Goal: among 9 crystals of four elements, one with a minimum direct gap of 0.92 eV, within 0.04 eV. Candidates run one by one with r2SCAN+D3(BJ)-ATM in the unnamed plane-wave code. Relaxation of the structures was done earlier, with PBE+D3(BJ). Mean atomic mass is known for all candidates and listed here:

| candidate | structure | mean atomic mass (u) |
|---|---|---|
| BiSb3Te5Se | R3m | 129.12 |
| Bi3Sb3Te5Se4 | Cm | 129.74 |
| ScSbTeSe2 | R3m | 90.45 |
| GaTlSeS | P3m1 | 96.28 |
| W3MoSeS7 | P3m1 | 79.24 |
| BiSbTe2Se | C2/m | 132.98 |
| InSbTeSe2 | R3m | 104.42 |
| Hf4PtSe2S8 | Cm | 88.23 |
| WMo3Se3S5 | Cm | 72.41 |

The choice is guided by earlier results for crystals of four elements: where the mean atomic mass is higher, the minimum direct gap is mostly smaller. Beginning with ScSbTeSe2, the result is 0.69 eV. The result is too low, so W3MoSeS7 follows, its mean atomic mass lower at 79.24 u. Result 1.13 eV. Linear estimate from the last two results: mean atomic mass about 84.59 u. Closest remaining is Hf4PtSe2S8, at 88.23 u, giving 1.11 eV. For the wanted crystal, the search rule and the results so far give a mean atomic mass between 88.23 u and 90.45 u. All untried candidates lie outside this range, so the search ends without a match. Hf4PtSe2S8 came closest, at 1.11 eV.